Finding a crystal with a given density among crystals that contain boron

Which of 9 crystals that contain boron has a density of 4.971 g/cm³, within 0.100 g/cm³? To find out, we calculate the density with PET-OMAD-S in UPET 0.3.1, one candidate at a time.

To guide the search, we can use the mean atomic mass of each candidate, which is already known and given in the table.

| candidate | structure | mean atomic mass (u) |
|---|---|---|
| InGeB | P6_3/mmc | 66 |
| B2SbP | P-4m2 | 44 |
| WB | I4_1/amd | 97 |
| GaB3Sb2As2 | P3m1 | 62 |
| CaB6 | Pm-3m | 15 |
| TiMo2B6 | R-3m | 34 |
| LaCo2B2 | I4/mmm | 56 |
| GaBO3 | R-3c | 26 |
| BBr3 | P6_3/m | 63 |

To choose among the candidates, we relied on a trend seen in earlier results for crystals that contain boron: a higher mean atomic mass mostly goes with a higher density. We start with TiMo2B6. Its density is 6.580 g/cm³. That lies above the target, so we move to GaBO3, which has a lower mean atomic mass of 26 u. The calculation gives 4.956 g/cm³. This crystal is therefore the one we set out to find, with 4.971 g/cm³ as the target, and no further candidates needed checking.